The search covers 13 crystals of space group Pnma and looks for a bulk modulus of 283.27 GPa ± 10.00 GPa. Each candidate gets its own SevenNet-l3i5 calculation in SevenNet 0.13.0. From earlier calculations, the candidates have the following formation energies:

```
candidate  formation energy (eV/atom)
NbReP                         -0.6050
PtSi                          -0.6788
Sc2SnO5                       -2.6644
CoAs                          -0.3287
Al2SnO5                       -2.3817
HfTaSi                        -0.6732
BaSO3                         -2.1870
Na2HIO                        -1.3378
MgGeO3                        -2.0299
TiPtSi                        -1.0189
In2SnO5                       -1.4526
ZrPtSi                        -1.1661
CoReP                         -0.4198
```

In crystals of space group Pnma, a higher formation energy usually comes with a higher bulk modulus, according to earlier results. The search relies on this.

The first candidate is ZrPtSi, with a bulk modulus of 178.90 GPa.

Since the value is too low, we choose CoReP, whose formation energy is higher at -0.4198 eV/atom. Its result is 287.24 GPa.

This crystal meets the target of 283.27 GPa. The search ends after two runs.